Matching a required formation energy within a set of crystals that contain tantalum

For 12 crystals that contain tantalum, the aim is to find one with a formation energy of −0.764 eV/atom (tolerance 0.090 eV/atom). The formation energy was obtained one candidate at a time, using SevenNet-l3i5 in SevenNet. The following table lists the mean atomic mass of the candidates, which is known beforehand.

```
candidate            mean atomic mass (u)
Sr2TaGaO6 (P4/mbm)                  52.19
TaMnFe4 (P-6m2)                     76.54
K2NaLiTa4O12 (Amm2)                 51.20
Ta3Mo3Si2C4 (P-3m1)                 77.91
TaNbO5 (Pmmm)                       50.55
TaNi3 (I4/mmm)                      89.26
TaPb2BiO6 (Pmm2)                    90.03
Ta4VN5 (I4/m)                       84.48
TaNb2CN2 (P-6m2)                    67.80
Zr2TaNb2N5 (Imm2)                   61.92
Ti3Ta3Al2C4 (P-3m1)                 65.70
KLiTaNbO6 (C2)                      41.59
```

Since earlier results for crystals that contain tantalum show that a higher formation energy is mostly found together with a higher mean atomic mass, the candidates were chosen accordingly.

A first calculation for TaMnFe4 yields −0.114 eV/atom. To bring the result down, Ti3Ta3Al2C4 was tried, having a lower mean atomic mass of 65.70 u. It gives −0.772 eV/atom. The target is met by Ti3Ta3Al2C4, which gives −0.772 eV/atom. In total, two runs were needed.